The question is at what biaxial strain in the (10-10) plane the density of Mg2Sn2As3 (R3m) reaches 5.471 g/cm³, to within 0.008 g/cm³. It is answered by calculations with PET-OMAD-S in UPET 0.3.1. Only -3, -2, -1 and 0 % are on offer as run settings.

At -2 % the calculation returns 5.417 g/cm³. -3 % was chosen next because stretching a crystal usually lowers its density and the last value was too low. It comes out at 5.471 g/cm³. That is near enough to 5.471 g/cm³. Search finished after two runs.